Here the search runs over 12 crystals of space group P3m1 that contain sulfur. The aim is a mean nearest-neighbour distance of 2.574 Å, within 0.010 Å, and each candidate is calculated separately with PBEsol in GPAW. The following table lists the known mean atomic mass of every candidate.

| candidate | mean atomic mass (u) |
|---|---|
| Cd6Te3Se2S | 104 |
| Cd4TeSeS2 | 90 |
| CuSbS2 | 62 |
| Zn2BeSeS2 | 47 |
| MgZnS2 | 38 |
| Cd6TeS5 | 80 |
| CdHg3S4 | 105 |
| MgCd3SeS3 | 67 |
| Cd3HgSeS3 | 89 |
| Zn2HgSeS2 | 79 |
| Mn2TeS | 67 |
| GaCuSeS | 61 |

Among crystals of space group P3m1 that contain sulfur, a higher mean atomic mass has mostly gone together with a larger mean nearest-neighbour distance in earlier results, and the search makes use of this.

1. For Cd3HgSeS3, the first candidate, the calculation gives a mean nearest-neighbour distance of 2.539 Å.
2. To bring the value up, we move to a higher mean atomic mass and take Cd4TeSeS2, at 90 u. The calculation gives 2.568 Å.

This crystal satisfies the search, which ends here after two runs.